Finding a crystal with a given band gap on the k-point mesh among crystals of space group Cmc2_1 that contain oxygen

We want to find, among 14 crystals of space group Cmc2_1 that contain oxygen, one with a band gap on the k-point mesh of 3.36 eV, give or take 0.10 eV. Candidates are calculated one after another with PBE+U in VASP. A gap below 0.1 eV counts as zero. We already have the formation energies of all the candidates from earlier work:

| candidate | formation energy (eV/atom) |
|---|---|
| Y2TiCrO7 | -3.303 |
| Mn3Al2InO9 | -2.320 |
| SrMn4InO7 | -2.071 |
| Mn3SiSn3O8 | -1.866 |
| ScIn2Fe3O9 | -2.150 |
| CaPrCrO4 | -3.147 |
| TaNbMn2O7 | -2.704 |
| V2SiO5 | -2.703 |
| NaCo4BiO7 | -1.415 |
| Gd3FeO6 | -3.334 |
| CaSmCrO4 | -3.174 |
| Ni2SiO5 | -1.667 |
| EuNb2Bi2O9 | -2.681 |
| Mn2Tl2O5 | -1.401 |

In earlier work on crystals of space group Cmc2_1 that contain oxygen, the band gap on the k-point mesh has generally been smaller where the formation energy is higher, so we pick candidates with that in mind.

Starting with NaCo4BiO7, the result is 0.00 eV. This is below the target, so we move to a crystal with a lower formation energy, namely CaSmCrO4 (-3.174 eV/atom), which gives 3.30 eV. With 3.30 eV, CaSmCrO4 meets the target of 3.36 eV, after two runs in total.